## Selecting from crystals of space group P4/mmm by elastic constant C11

This search goes through 11 crystals of space group P4/mmm to find one whose elastic constant C11 is 274.8 GPa, within 9.0 GPa. Candidates are run one at a time with PBEsol in VASP. Earlier calculations have already provided the volume per atom of these candidates. They are listed here.

| candidate | volume per atom (Å³) |
|---|---|
| CaLi4Se2I2 | 26.1 |
| Ba2VSbO6 | 13.4 |
| Mg5HgO6 | 10.6 |
| NiPd2Sn | 14.7 |
| BaSr2Hf3O9 | 13.9 |
| ZnAgPt2 | 14.9 |
| TaNbSi4 | 14.4 |
| Hf2CN | 11.8 |
| ZnPt | 14.0 |
| MnZn2 | 16.1 |
| Ge2SeS | 20.3 |

In earlier results for crystals of space group P4/mmm, the elastic constant C11 has mostly been lower where the volume per atom is larger, so the volume per atom serves as a guide for picking candidates. First up is NiPd2Sn, with a result of 249.2 GPa. Too low, so we choose a smaller volume per atom. The next candidate is BaSr2Hf3O9 (13.9 Å³), which gives 366.6 GPa. Since the value is too high, we pick TaNbSi4, whose volume per atom is larger at 14.4 Å³. The calculation gives 269.2 GPa. That settles it after three runs: this crystal is the one we were looking for.